### Search across crystals of space group C2/m that contain oxygen for a given effective hole mass

Among 12 crystals of space group C2/m that contain oxygen, we look for one whose effective hole mass lies within 0.10 mₑ of 4.10 mₑ. The calculations use the unnamed code at the r2SCAN level, one candidate at a time.

Each candidate's minimum direct gap has already been calculated. The values are summarised in the table below.

| candidate | minimum direct gap (eV) |
|---|---|
| Mg2V2O7 | 3.06 |
| Sc2Si2O7 | 5.13 |
| K2WO4 | 5.44 |
| TlAu7O4 | 1.10 |
| MgAs2O6 | 3.55 |
| Al2O3 | 5.86 |
| InCu7O4 | 0.70 |
| MgNb2O6 | 4.41 |
| GeSn3O8 | 1.76 |
| CdSn2O3 | 1.99 |
| Ti3Pb2O8 | 2.15 |
| Ca2LaTaO6 | 4.15 |

The search draws on a trend seen in earlier results for crystals of space group C2/m that contain oxygen, where a larger minimum direct gap mostly comes with a larger effective hole mass. The search starts with GeSn3O8. Its effective hole mass comes out at 1.45 mₑ. Too low. The next choice is Al2O3, whose minimum direct gap of 5.86 eV is larger, and it yields 4.05 mₑ. This is the crystal the search was looking for, so it ends here.